Candidates are calculated one after another until one has a mean nearest-neighbour distance of 2.0660 Å, within 0.0090 Å. The pool holds 11 crystals that contain oxygen. The method is PET-MAD-S 1.6 in UPET 0.3.1.

The candidates and their known mean atomic masses are listed below.

| candidate | structure | mean atomic mass (u) |
|---|---|---|
| SrO2 | I4/mmm | 40 |
| RbLiTa2O6 | Amm2 | 55 |
| TiPbSO2 | P4mm | 64 |
| ZnGeO3 | R3c | 37 |
| Sn3PbO8 | Cmmm | 58 |
| LuPb2AsO6 | P4/mmm | 76 |
| MgZn4O5 | I-4m2 | 37 |
| ZrHfW2O8 | C222 | 64 |
| TiZnO3 | R3c | 32 |
| MgCdSn2O6 | R3 | 47 |
| CuScO2 | P6_3/mmc | 35 |

Among crystals that contain oxygen, a higher mean atomic mass mostly goes with a larger mean nearest-neighbour distance. This rule comes from earlier results. It is used to pick the next candidate.

1. The search starts with MgZn4O5. The result is 1.9703 Å.
2. The result falls short. Next comes RbLiTa2O6, with a higher mean atomic mass of 55 u. The calculation gives 2.0089 Å.
3. The value is too low. The search moves to a higher mean atomic mass. For TiPbSO2, with 64 u, the result is 2.1379 Å.
4. The last two results, joined by a straight line, suggest a mean atomic mass of about 59 u. Among those left, Sn3PbO8 (58 u) is closest, and it gives 2.0721 Å.

The crystal matches the target within the tolerance. No further candidates are needed.